Pressure as a handle on the lattice parameter c of In2Ge2Te4S (Cm)

The question here is which pressure brings the lattice parameter c of In2Ge2Te4S (Cm) to 8.746 Å, with a tolerance of 0.030 Å. The runs were done with r2SCAN in VASP 6.6.1. Only the settings 0, 2, 4 and 8 GPa are available for runs.

The search begins with a run at 2 GPa, which gives 9.146 Å. The value so far is too high. Since pressure usually shortens the lattice parameters, the next run uses 4 GPa, which gives 8.911 Å. We are closer, but not there yet. Going further, to 8 GPa, gives 8.738 Å. This meets the target of 8.746 Å within the tolerance, so no further runs are needed. In total the search took three runs.